We next determine the biaxial strain in the (100) plane that gives ZnFePBr (Cm) a density of 5.05 g/cm³, within 0.01 g/cm³, through a series of PBE calculations in VASP. Runs are available at -0.8, 0, +0.8 and +1.6 % and at no other settings.

Our first calculation was done at +0.8 %. It yields 5.10 g/cm³.

The value so far is too high. Since stretching a crystal usually lowers its density, the next run moved to +1.6 %, which gave 5.06 g/cm³. This meets the target: at +1.6 %, the result is 5.06 g/cm³, after two runs in total.